### Tuning the volume per atom of P3N5 (Imm2) by strain along [001] under uniaxial stress

The question is which strain along [001] under uniaxial stress gives P3N5 (Imm2) a volume per atom of 9.227 Å³, allowing a deviation of 0.010 Å³. I answer it with VASP 6.6.1, at the PBEsol level. Only the settings -3.6, -2.4, -1.2 and 0 % are open to calculation.

A first calculation at 0 % yields 9.319 Å³. Because stretching a crystal usually gives it more volume, a value that is too high tells me which side to search. I choose −1.2 % and obtain 9.223 Å³. This is within the tolerance, so I stop here. By interpolating between the runs I estimate that exactly 9.227 Å³ is reached at about −1.15 %.